Which of 14 crystals that contain lead has a band gap of 4.9 eV, to within 0.1 eV? Candidates are calculated one after another with HSE06 in VASP 6.6.1.

The table below shows the formation energy of each candidate, as obtained in earlier calculations.

| candidate | structure | formation energy (eV/atom) |
|---|---|---|
| BaHf2PbO6 | Imm2 | −3.108 |
| ZnHg2PbTe4 | R3m | −0.323 |
| HgPbS2 | P-4m2 | −0.241 |
| PbTe | NiAs type | −0.432 |
| Sn2PbTe3 | P-3m1 | −0.337 |
| CdPb2SeS2 | P-3m1 | −0.562 |
| CaPbP2 | I-42d | −0.307 |
| AgPbAsS3 | P2_1/c | −0.302 |
| ZnSnPbSe3 | P3m1 | −0.478 |
| SiPbO4 | F-43m | −1.597 |
| ZnHg2PbSe4 | R3m | −0.431 |
| Zn2PbO4 | Cmmm | −1.200 |
| SiPbO4 | I-4 | −1.710 |
| CsPbI3 | Pnma | −1.217 |

For crystals that contain lead, previous results show a tendency for the band gap to be smaller where the formation energy is higher. This is used to guide the search. Calculated first, SiPbO4 (I-4) gives a band gap of 3.6 eV. Too low. The search turns to BaHf2PbO6, whose formation energy of −3.108 eV/atom is lower, and finds 4.9 eV. The deviation from the target is within the tolerance, which identifies this crystal as the one sought.